Task: find the share of Se replaced by S at which the Debye temperature of CdSe (zinc blende) reaches 199.3 K, within 2.0 K. Calculations with PBEsol in Quantum ESPRESSO. Runs are available only at 0, 25, 50, 75 and 100 %.

Initial setting 100 %, result 219.0 K.

Result of the first run is above the target. That run already sat at the limit of the range, so the search can only move one way. 75 % gives 207.7 K.

Estimate by straight line: 56 %. Next run at 50 %: 198.1 K.

That meets the tolerance. No further runs needed.